Tuning the ionisation energy of InP (wurtzite) by thickness of a film with (10-10) faces

At which thickness of a film with (10-10) faces does the ionisation energy of InP (wurtzite) reach 5.204 eV, within 0.008 eV? PBE calculations in VASP 6.6.1 answer this. Calculations are limited to the settings 3.6, 7.3, 10.9 and 14.6 Å.

The first run, at 14.6 Å, gives 5.147 eV. Since the first run, at an extreme setting, came out too low, the search can only move in one direction. 7.3 Å is next and yields 5.207 eV. That meets the target 5.204 eV within the tolerance. Search complete after two runs.